My goal was a heat capacity at 300 K of 18.95 J/(K·mol of atoms) for ZrC (rock salt), within 0.04 J/(K·mol of atoms), by adjusting the share of Zr replaced by Ti. I did the calculations in VASP at the PBEsol level. Any run I do has to be at one of 0, 25, 50, 75 and 100 %, as no other settings are possible.

At 25 %, the first result was 18.83 J/(K·mol of atoms).

The result fell short of the target. I needed a second point to find the direction, so I tried 75 %. That gave 17.96 J/(K·mol of atoms).

That moved away from the target. I switched to 0 %, on the other side, and got 18.94 J/(K·mol of atoms).

This is close enough to 18.95 J/(K·mol of atoms), and the search ended with that run.